Films that contain aluminium screened by minimum direct gap

Task: among 10 films that contain aluminium, find one with a minimum direct gap of 2.2 eV, within 0.1 eV. The minimum direct gap is calculated one candidate at a time with r2SCAN in VASP. The mean nearest-neighbour distance of every candidate is known from earlier calculations and listed below.

```
candidate          crystal structure    film  mean nearest-neighbour distance (Å)
Al2GaIn2P5(11-20)                R3m   6.0 Å                                2.372
Al3Ga2Sb5(100)                  Imm2   6.5 Å                                2.659
Al3AsPN(11-20)                  P3m1   5.5 Å                                2.101
MgAl2C2(10-11)                 P-3m1   7.9 Å                                2.071
AlInBSb3(010)                     Cm   8.3 Å                                2.434
Al2Si2O7(001)                   C2/c  13.2 Å                                1.636
AlInSbP(11-20)                   R3m   6.5 Å                                2.466
Al2GaBi3(010)                   Imm2  20.2 Å                                2.748
AlSiP3(001)                     Pnma   6.1 Å                                2.263
AlIn2P3(010)                      Cc   3.5 Å                                2.386
```

Earlier results for films that contain aluminium show that a larger mean nearest-neighbour distance mostly goes with a smaller minimum direct gap. This guides the choice.

The first candidate is Al2GaIn2P5(11-20). Its minimum direct gap comes out as 0.9 eV. The last result is below the target, so the search moves to a smaller mean nearest-neighbour distance. Al3AsPN(11-20), with 2.101 Å, gives 1.0 eV. Below target, so MgAl2C2(10-11) is chosen for its smaller mean nearest-neighbour distance of 2.071 Å. It yields 1.9 eV. To bring the value up, the next candidate has a smaller mean nearest-neighbour distance: Al2Si2O7(001) (1.636 Å). It returns 5.5 eV. No match was found. Given the rule that guided the search and the values found so far, the mean nearest-neighbour distance of the wanted crystal should fall between 1.636 Å and 2.071 Å. Every untried candidate lies outside that range. The nearest value came from MgAl2C2(10-11), at 1.9 eV.